**Crystals of space group Cmm2 screened for a target maximum zone-centre phonon frequency without LO shift**

Using LAMMPS with EAM, the maximum zone-centre phonon frequency without LO shift was computed candidate by candidate to find which of 10 crystals of space group Cmm2 comes to 305.3 cm⁻¹ within 3.0 cm⁻¹.

Below, the candidates are listed together with their mean atomic mass, which is known beforehand.

| candidate | mean atomic mass (u) |
|---|---|
| TaW2Mo | 161.15 |
| Ta2W3Mo | 168.23 |
| Ni3Pd5 | 88.52 |
| Co7Cu | 59.51 |
| Ta5W3 | 182.03 |
| TiTaW2 | 149.12 |
| Al5Cu4Ag3 | 59.39 |
| Pd5Pt3 | 139.67 |
| TaW2Mo3 | 139.41 |
| W3Mo5 | 128.91 |

In earlier results for crystals of space group Cmm2, a higher mean atomic mass usually came with a lower maximum zone-centre phonon frequency without LO shift. Candidates were selected with this in mind. Calculation starts with TaW2Mo, which gives 239.7 cm⁻¹. Since the value is below the target, the next choice is Ni3Pd5, whose mean atomic mass is lower at 88.52 u. The result is 242.6 cm⁻¹. Below target. Next is Al5Cu4Ag3, chosen for its lower mean atomic mass (59.39 u), with the result 304.6 cm⁻¹. This matches 305.3 cm⁻¹ within the tolerance, and the search ends with this crystal.